**Setting the mean nearest-neighbour distance of AlGa7As5P3 (Cm) through the strain along [001] under uniaxial stress**

The goal is a mean nearest-neighbour distance of 2.414 Å for AlGa7As5P3 (Cm), within 0.001 Å. We look for the strain along [001] under uniaxial stress that gives it. The runs use PBE in VASP 6.6.1. The catch is that runs exist for -3, -1.5, 0, +1.5 and +3 % and for nothing in between.

We start at 0 %. The result is 2.423 Å. The value came out too high. What we know is that stretching a crystal usually moves its atoms apart. So -1.5 % is the sensible next step. It gives 2.414 Å. That result falls inside the tolerance. The search ends here, with two runs in total.